Among 14 crystals that contain lead, we seek one whose formation energy equals -1.654 eV/atom within 0.090 eV/atom. The formation energy is computed with SevenNet-l3i5 in SevenNet, for a single candidate per run. We begin from values obtained in earlier calculations. The mean nearest-neighbour distance of each candidate is shown below.

```json
[
  {"candidate": "BaTiSnPbO6", "structure": "Aem2", "mean nearest-neighbour distance (Å)": 2.07},
  {"candidate": "SiGe2PbO8", "structure": "P3", "mean nearest-neighbour distance (Å)": 1.72},
  {"candidate": "BaSrPb2O6", "structure": "P4/mmm", "mean nearest-neighbour distance (Å)": 2.33},
  {"candidate": "ZrTiPb2O6", "structure": "R3m", "mean nearest-neighbour distance (Å)": 2.07},
  {"candidate": "SnPbSO2", "structure": "P4/mmm", "mean nearest-neighbour distance (Å)": 2.33},
  {"candidate": "CdPbTe2", "structure": "P3m1", "mean nearest-neighbour distance (Å)": 2.95},
  {"candidate": "NaAlPb", "structure": "P4/nmm", "mean nearest-neighbour distance (Å)": 3.06},
  {"candidate": "ScTaPb2S6", "structure": "C2/m", "mean nearest-neighbour distance (Å)": 2.56},
  {"candidate": "Pb5TeS4", "structure": "I4/m", "mean nearest-neighbour distance (Å)": 2.95},
  {"candidate": "ZrHfPb2O6", "structure": "R3m", "mean nearest-neighbour distance (Å)": 2.13},
  {"candidate": "Pb7SeS6", "structure": "R3m", "mean nearest-neighbour distance (Å)": 2.82},
  {"candidate": "SrTi2PbO6", "structure": "Pmn2_1", "mean nearest-neighbour distance (Å)": 2.02},
  {"candidate": "ZnPbTe2", "structure": "R-3m", "mean nearest-neighbour distance (Å)": 3.01},
  {"candidate": "HfRuPb2O6", "structure": "C2/m", "mean nearest-neighbour distance (Å)": 2.14}
]
```

Earlier results for crystals that contain lead show that those with a larger mean nearest-neighbour distance mostly have a higher formation energy. This guides the choice of the next candidate.

For ScTaPb2S6, the first candidate, the formation energy is -0.963 eV/atom. Since we are above the target, we move to a smaller mean nearest-neighbour distance. HfRuPb2O6, at 2.14 Å, gives -1.761 eV/atom. The value falls short of the target. A candidate with a larger mean nearest-neighbour distance is BaSrPb2O6 (2.33 Å), and its result is -1.647 eV/atom. The search is complete: this is the crystal we were after, found after three runs.